For Cd6SnSb (P4/mmm), the share of Cd replaced by Pb required to bring the lattice parameter c to 6.43 Å, within 0.02 Å, was established by a series of PET-MAD-S 1.6 calculations with UPET. Only the settings 0, 4.17, 8.33 and 16.67 % could be sampled in the calculations.

At 8.33 %, a value of 6.08 Å was obtained.
The value was too low. To establish the direction of the change, a further run was carried out at 16.67 %, which gave 6.42 Å.
Agreement within the tolerance was thereby reached after two runs, and the search was ended.